# Matching a set maximum zone-centre phonon frequency without LO shift within crystals that contain germanium

The task is to find, among 17 crystals that contain germanium, the one with a maximum zone-centre phonon frequency without LO shift of 753 cm⁻¹ within 20 cm⁻¹. Calculations with vdW-DF-cx in SIESTA treat the candidates one by one. Each candidate already has a calculated volume per atom from earlier work, listed here:

| candidate | volume per atom (Å³) |
|---|---|
| MgIr2Ge (Heusler) | 14.36 |
| HfNiGe (half-Heusler) | 16.44 |
| MgGeO2 (P4mm) | 14.99 |
| ZrTiGe2 (P4/mmm) | 18.86 |
| SiGe (zinc blende) | 21.95 |
| GePbSeS (R3m) | 24.54 |
| GeO2 (rutile) | 9.77 |
| GaGe (zinc blende) | 23.99 |
| GeSn (zinc blende) | 29.61 |
| ZnGeN2 (R3m) | 11.81 |
| GeSnS2 (Cmc2_1) | 22.74 |
| Si7Ge (P-4m2) | 20.95 |
| ZnGeN2 (P-6m2) | 12.98 |
| In2Ge (antifluorite) | 26.91 |
| ZnGeN2 (P3m1) | 11.82 |
| Mg2Ge (antifluorite) | 22.16 |
| LiTlGe (half-Heusler) | 22.97 |

The search relies on a trend from earlier results for crystals that contain germanium: where the volume per atom is larger, the maximum zone-centre phonon frequency without LO shift is mostly lower. SiGe comes first and gives 408 cm⁻¹. That is too low, so the next candidate has a smaller volume per atom: ZnGeN2 (P-6m2), with a volume per atom of 12.98 Å³. It gives 661 cm⁻¹. The result falls short of the target. The search moves to a smaller volume per atom and takes GeO2 (9.77 Å³), which gives 806 cm⁻¹. A straight line through the last two results reaches the target at a volume per atom near 10.94 Å³. Nearest among those left is ZnGeN2 (R3m) (11.81 Å³), with a result of 753 cm⁻¹. This matches the target of 753 cm⁻¹, and the search ends after four runs.